A target density of states near the Fermi level sought within crystals of space group P4/mmm

This entry records the search for a crystal, among 12 crystals of space group P4/mmm, with a density of states near the Fermi level of 0.91 states/eV per atom, within 0.04 states/eV per atom. The density of states near the Fermi level is calculated with PBEsol in Quantum ESPRESSO, one candidate at a time. The mean nearest-neighbour distance of each candidate is known from earlier calculations and is listed below.

| candidate | mean nearest-neighbour distance (Å) |
|---|---|
| HfNbN2 | 2.2182 |
| Co3PdPt2 | 2.6162 |
| HfTiN2 | 2.1836 |
| In2CoCu | 2.6933 |
| HfFe2W | 2.5949 |
| Cd3BN3 | 1.8940 |
| Cd3SnTe4 | 2.9886 |
| La2TiNiO6 | 2.0630 |
| NiPt2Os | 2.6730 |
| ZrZnSeO2 | 2.3130 |
| VPbSeO2 | 2.2297 |
| La2CoGeO6 | 2.0275 |

Previous results for crystals of space group P4/mmm suggest that the density of states near the Fermi level is mostly higher when the mean nearest-neighbour distance is larger, and the candidates are chosen accordingly.

1. The search begins with HfFe2W, for which the calculated density of states near the Fermi level is 0.79 states/eV per atom.
2. Too low. The search turns to NiPt2Os, whose mean nearest-neighbour distance of 2.6730 Å is larger, and finds 1.27 states/eV per atom.
3. Linear estimation from the two latest results points to a mean nearest-neighbour distance near 2.6144 Å. The remaining candidate closest to this is Co3PdPt2 (2.6162 Å), for which the result is 1.14 states/eV per atom.

After three runs, the search is closed without a result. The rule used to select candidates, taken together with the values already computed, places the required mean nearest-neighbour distance between 2.5949 Å and 2.6162 Å. No untried candidate lies in this range. Of the crystals examined, HfFe2W came nearest, with 0.79 states/eV per atom.